Determination of the pressure that gives BaS (rock salt) the required band gap

The pressure is varied until the band gap of BaS (rock salt) equals 3.19 eV to within 0.01 eV. Each run is a calculation with HSE06 in PySCF. The crystal structures used in these calculations had previously been relaxed with r2SCAN. Runs can be carried out at 0, 1, 2 and 3 GPa only.

Starting at 1 GPa, the value obtained is 3.15 eV.

Being below the target, this result calls for a second run to show the direction of change. At 0 GPa, the value is 3.19 eV.

The result matches the target within the tolerance, and the workflow stops after two runs.